Finding a crystal with a given entropy at 298 K among crystals that contain antimony

PET-OMAD-S calculations in UPET are run on 8 crystals that contain antimony, one at a time, until one shows an entropy at 298 K of 35.3 J/(K·mol of atoms) within 0.3 J/(K·mol of atoms).

The table lists the mean nearest-neighbour distance of each candidate, taken from earlier calculations.

| candidate | mean nearest-neighbour distance (Å) |
|---|---|
| LuY3Ni4Sb4 (P-43m) | 2.6992 |
| Y4Sb3P (Pm-3m) | 3.0004 |
| B3SbAsP (Cm) | 2.0209 |
| GaBSb2 (P-4m2) | 2.3987 |
| BaMg2Sb2 (P-3m1) | 3.0043 |
| TaNb3Ru4Sb4 (P-43m) | 2.6500 |
| AlGa3Sb4 (P-43m) | 2.6494 |
| AlGa3Sb4 (R3m) | 2.6468 |

Among crystals that contain antimony, a larger mean nearest-neighbour distance has mostly gone with a higher entropy at 298 K in earlier results, and the search uses this.

The first candidate is TaNb3Ru4Sb4, with an entropy at 298 K of 32.3 J/(K·mol of atoms). The last result is below the target, so LuY3Ni4Sb4 follows, whose mean nearest-neighbour distance of 2.6992 Å is larger. It yields 35.1 J/(K·mol of atoms). This crystal is the match, and the search concludes.